# Search for a specified band gap among crystals of space group P222_1

This memo describes a search among 9 crystals of space group P222_1 for one with a band gap of 1.17 eV, within 0.09 eV. Candidates are calculated one by one with HSE06 in VASP 6.6.1. Earlier calculations provide the mean nearest-neighbour distance for each candidate. These values are given in the following table.

```
candidate	mean nearest-neighbour distance (Å)
AlGaCu2Se4	2.4151
ScInAu2S4	2.3678
Sc2CuAgS4	2.4207
GeSnS4	2.2786
CaMgPb2P4	2.6233
GaInAsP	2.4599
Li2ScInS4	2.4497
AlGaAg2S4	2.3441
ScInCu2S4	2.3724
```

For crystals of space group P222_1, earlier results indicate that the band gap is mostly smaller where the mean nearest-neighbour distance is larger. This trend is used to select the next candidate. A first calculation, for AlGaCu2Se4, gives 1.78 eV. Since the result exceeds the target, the next candidate should have a larger mean nearest-neighbour distance. This is GaInAsP (2.4599 Å), which gives 1.21 eV. The search concludes with GaInAsP, whose value of 1.21 eV is within tolerance of the target of 1.17 eV.